For AgW (CsCl type), we look for the pressure that gives a Fermi velocity of 3.864 ×10⁵ m/s (within 0.010 ×10⁵ m/s). Calculations with LDA in PySCF will tell us. Keep in mind where the structures come from. They were relaxed earlier with r2SCAN. The available settings are 0, 3, 6, 9 and 12 GPa. No values in between can be computed here.

We begin with a run at 0 GPa. It returns 3.743 ×10⁵ m/s.

We started at the extreme setting. The value was too low. So we can only move in one direction, and 6 GPa comes next. It gives 3.870 ×10⁵ m/s. The result lies within the tolerance. The search is over after two runs.